At which strain along [0001] under uniaxial stress does the volume per atom of InN (wurtzite) reach 15.31 Å³, within 0.01 Å³? We answer this with PBEsol calculations in GPAW. The available settings are -1.5, -1, -0.5 and 0 %. Runs at any other setting are not possible.

The first run, at 0 %, gives 15.41 Å³. So far the result is too high. Because stretching a crystal usually gives it more volume, the next setting is -0.5 %. It gives 15.38 Å³. We draw a straight line through the last two results. It meets the target near -1.67 %. We run at -1.5 %, the closest setting, and get 15.31 Å³. This meets the target. The search is over after three runs.